The target is a density of 9.5 g/cm³, with a tolerance of 0.2 g/cm³, and the candidates are 10 crystals of space group R-3c. Their density is calculated one by one with PET-OMAD-S+D3(BJ) in UPET 0.3.1.

Each candidate's mean atomic mass is known from the outset and is listed below.

| candidate | mean atomic mass (u) |
|---|---|
| Ga2O3 | 37 |
| Rh2O3 | 51 |
| In2O3 | 56 |
| CO2 | 15 |
| TaAgO3 | 67 |
| Y2O3 | 45 |
| LaGaO3 | 51 |
| In2S3 | 65 |
| Al2O3 | 20 |
| NaNO3 | 17 |

For crystals of space group R-3c, it is known from earlier results that the mean atomic mass and the density mostly rise together: those with a higher mean atomic mass tend to have a higher density. This served as a guide in choosing.

1. As a starting point, In2O3 is calculated, giving a density of 7.3 g/cm³.
2. As this is below the target, the next candidate is TaAgO3, whose mean atomic mass of 67 u is higher. Its calculation yields 9.5 g/cm³.

With this result the search is complete: this crystal is the one that was looked for, and it took two runs to find it.